Locating the biaxial strain in the (001) plane at which Ga2CdGeN4 (I-4) reaches a target strain normal to the plane

The question here is at which biaxial strain in the (001) plane the strain normal to the plane of Ga2CdGeN4 (I-4) reaches -1.793 %, within 0.200 %. We answer it with SevenNet-l3i5 calculations in SevenNet. Keep in mind that calculations can be run only at -1.5, -0.75, +0.75 and +1.5 %, so the answer has to be one of these settings.

The search begins at -0.75 %, with a result of 0.888 %.

The result so far is too high, and a crystal that is stretched in a plane usually gets thinner across it. On that basis the search continues with +0.75 %, which returns -0.904 %.

Following a straight line through the last two runs leads to roughly +1.49 %. The closest available setting, +1.5 %, yields -1.814 %.

The result lies within the tolerance, which completes the search after three runs.